The question is at which biaxial strain in the (001) plane the density of Hf3TiN4 (Pm-3m) reaches 11.186 g/cm³, within 0.040 g/cm³. I answer it with PBE calculations in GPAW. I can run the calculations at -1.5, 0, +1.5 and +3 % and at no other settings.

The first result, at 0 %, is 11.709 g/cm³.

The value so far is too high. Since stretching a crystal usually lowers its density, I move to +3 %, which gives 11.181 g/cm³.

This lies within the tolerance, so I stop the search.